The question for SnO2 (rutile) is at which share of Sn replaced by Si its density reaches 6.54 g/cm³, within 0.10 g/cm³. I am answering it with SCAN calculations in VASP. For this question I am limited to the settings 0, 25, 50, 75 and 100 %, and I cannot place runs between them.

At 50 % I get 5.87 g/cm³. The value is too low so far. With only one point the direction is unknown, so next I calculated at 0 % and got 6.88 g/cm³.

On a linear estimate through the last two runs, the target lies at about 17 %. I used 25 %, the nearest available, and obtained 6.47 g/cm³. Since this is within the tolerance, no further runs were needed.

I have collected every run mentioned above in the following table, in the order in which I made them.

\begin{tabular}{lr}
\hline
share replaced (\%) & density (g/cm³) \\
\hline
50 & 5.87 \\
0 & 6.88 \\
25 & 6.47 \\
\hline
\end{tabular}